This part of the data set records a search for the pressure that brings the minimum direct gap of ZnCdSe2 (P-4m2) to 2.009 eV, to within 0.010 eV, using calculations with HSE06@PBE in GPAW. The geometries come from an earlier relaxation with PBEsol and were kept as they were for the present calculations. Calculations in this data set can be run only at 0, 2, 4 and 6 GPa, and no intermediate settings are available.

The search begins at 0 GPa, where the result is 1.721 eV.

The search began at one end of the settings, where the result turned out too low. Only one direction was left open after that, and the following run, at 2 GPa, gave 1.829 eV.

A straight line through the last two runs reaches the target at about 5.3 GPa. The nearest available setting is 6 GPa, and the run there gives 2.010 eV.

That result lies close enough to the target of 2.009 eV, and no further runs were needed.